Density of states near the Fermi level as a selection criterion for crystals of two elements

A density of states near the Fermi level of 0.463 states/eV per atom, within 0.020 states/eV per atom, is the target of this search among 13 crystals of two elements. For each candidate, the density of states near the Fermi level is obtained from a separate r2SCAN+D3(BJ)-ATM+SOC calculation in the unnamed plane-wave code. For all candidates, the mean atomic mass is available in advance, as listed below.

| candidate | mean atomic mass (u) |
|---|---|
| Au5Sn (R32) | 183.93 |
| V2Pd (P4/nmm) | 69.43 |
| AgAu5 (R32) | 182.12 |
| Pt2Si (I4/mmm) | 139.41 |
| NbGe2 (I4/mmm) | 79.39 |
| WC (rock salt) | 97.93 |
| Nb2Pd (P4/nmm) | 97.41 |
| InS (rock salt) | 73.44 |
| InTe (rock salt) | 121.21 |
| CuAu3 (Cmmm) | 163.61 |
| Ti2Pd (P4/nmm) | 67.38 |
| Au5Pd (R32) | 181.88 |
| AgAu3 (Cmmm) | 174.69 |

The choice of candidates is guided by earlier results for crystals of two elements, in which a higher mean atomic mass mostly goes with a lower density of states near the Fermi level. For Ti2Pd, the first candidate, the calculated density of states near the Fermi level is 1.190 states/eV per atom. This result is above the target, so a crystal with a higher mean atomic mass is taken next: Au5Sn, whose mean atomic mass is 183.93 u. It gives 0.261 states/eV per atom. A linear estimate from the last two results places the target near a mean atomic mass of 158.59 u. The closest remaining candidate is CuAu3, at 163.61 u, which yields 0.288 states/eV per atom. This result is below the target, so a crystal with a lower mean atomic mass is taken next: Pt2Si, whose mean atomic mass is 139.41 u. It gives 0.256 states/eV per atom. The result for Pt2Si moved away from the target, contrary to the rule of thumb, which shows that the mean atomic mass is not the only factor. The search is continued. A lower mean atomic mass is sought in the next candidate because the last result lies below the target. This leads to WC, with 97.93 u, which gives 0.512 states/eV per atom. The last result exceeds the target. A candidate with a higher mean atomic mass is therefore calculated: InTe (121.21 u), which yields 0.467 states/eV per atom. The target is thereby met within the tolerance, and this crystal is taken as the one looked for.